### Identifying which of the crystals of space group Cm meets a set band gap

This search looked for a crystal among 13 crystals of space group Cm whose band gap was 2.832 eV to within 0.100 eV. Each candidate was calculated separately with WC in GPAW. The crystal structures had been relaxed with PBE before these calculations.

The table below gives the known mean atomic mass of each candidate.

| candidate | mean atomic mass (u) |
|---|---|
| Al2GaSbAs2 | 65.88 |
| LiZrTiBiO6 | 45.10 |
| BiSbTe2Se | 132.98 |
| InAlN2 | 42.45 |
| KZrTiBiO6 | 48.32 |
| NaZrTiBiO6 | 46.71 |
| NiIr2RuSi8 | 64.07 |
| Si7Ge2Sn3C2 | 51.57 |
| MgZn5O6 | 37.27 |
| HfMo2N3 | 68.74 |
| AlGaO3 | 28.94 |
| Ti2SnPb3O9 | 65.34 |
| Ga2InAs3 | 79.84 |

For crystals of space group Cm, earlier results indicated that band gap mostly fell as mean atomic mass rose, with a higher mean atomic mass giving a smaller band gap. Candidates were chosen accordingly.

Al2GaSbAs2 was calculated first and gave 0.615 eV. The result was below the target, so the next candidate had a lower mean atomic mass. This was AlGaO3 (28.94 u), which gave 2.800 eV. Its result lay close enough to the target of 2.832 eV, so this was the crystal that was looked for.